Our question: at what pressure does the density of states near the Fermi level of HfSi4Ge4C (R3m) reach 0.443 states/eV per atom, within 0.006 states/eV per atom? We answer it with AM05 calculations in SIESTA 5.4.2. Runs are possible at 0, 2.5, 5 and 7.5 GPa, and at no other setting.

Our starting point is 0 GPa. There the value is 0.510 states/eV per atom. We started at the extreme setting. The value was too high. So we can only move in one direction, and 5 GPa comes next. It gives 0.393 states/eV per atom.

Draw a straight line through the last two runs. It reaches the target at about 2.9 GPa. The nearest available setting is 2.5 GPa. It gives 0.441 states/eV per atom. That is within the tolerance, so the search ends.